Among 11 crystals that contain zinc, we looked for a crystal whose effective electron mass came to 0.225 mₑ, to within 0.010 mₑ, running PW91 in SIESTA 5.4.2 for one candidate at a time. Here is the minimum direct gap for each candidate, as known from earlier calculations.

```
candidate         minimum direct gap (eV)
KNaZn2F6 (Fm-3m)                    3.867
LaZnPO (P4/nmm)                     0.698
Mg2Zn2GeO5 (R3m)                    1.180
MgZnO2 (P-4m2)                      1.972
ZnAlTlO4 (R3m)                      0.930
Mg2Zn2CdO5 (R3m)                    0.865
LiZnAlF6 (P312)                     5.966
MgZn3O4 (Cm)                        1.429
Zn4HgS5 (R3m)                       0.923
MgZn2O3 (P6_3mc)                    1.492
MgZn4S5 (R3m)                       2.267
```

We relied on a trend from earlier results for crystals that contain zinc: a larger minimum direct gap mostly came with a larger effective electron mass.

The first candidate was LiZnAlF6, and its effective electron mass came out as 0.567 mₑ. The value was too high. Next came MgZn3O4, a crystal with a smaller minimum direct gap (1.429 eV), and it gave 0.207 mₑ. From the last two results, a straight line gave about 1.656 eV as the minimum direct gap to aim for. Among the remaining crystals MgZn2O3 was closest, at 1.492 eV, and it gave 0.224 mₑ. That result met the target, and we were done after three runs.